So, for Si3GeO8 (C2/m): which biaxial strain in the (100) plane brings its minimum direct gap to 3.695 eV, to within 0.030 eV? We'll work it out with PBEsol, using the unnamed plane-wave code. The runs are limited to -1, 0, +1 and +2 %, with nothing in between.

At −1 %, the result is 4.064 eV.
Too high on the first try, and that was at the end of the range, so there is nothing further in that direction. We go to +1 %, which comes out at 3.677 eV.
This result meets the target within the tolerance, and with two runs made, we're finished.
To hit 3.695 eV exactly, interpolation between the runs suggests about +0.91 %.